## Locating the biaxial strain in the (0001) plane that yields a desired band gap for WMoS4 (P-6m2)

Using FLEUR MaX-R8.1 with PBE, we search for the biaxial strain in the (0001) plane that brings the band gap of WMoS4 (P-6m2) to 0.806 eV within 0.005 eV. The structures used here were obtained from an earlier relaxation with PBE+D3(BJ). No setting other than -1, 0, +1 and +2 % can be sampled.

We start at +2 % and obtain 0.585 eV. The opening run at the edge of the range produced a value that is too low. With one side excluded, the search continues at +1 %, which yields 0.771 eV. The step was too small, though correctly directed. The next run, at 0 %, gives 0.796 eV. The last step went in the right direction but not far enough, so -1 % is next. It gives 0.819 eV. No available setting meets the tolerance. The target 0.806 eV falls between the results for -1 % and 0 %, of which 0 % comes closest at 0.796 eV, and a straight line between them reaches the target near -0.4 %.

Below, the runs appear in the order in which they were made.

```
strain (%)  band gap (eV)
2                   0.585
1                   0.771
0                   0.796
-1                  0.819
```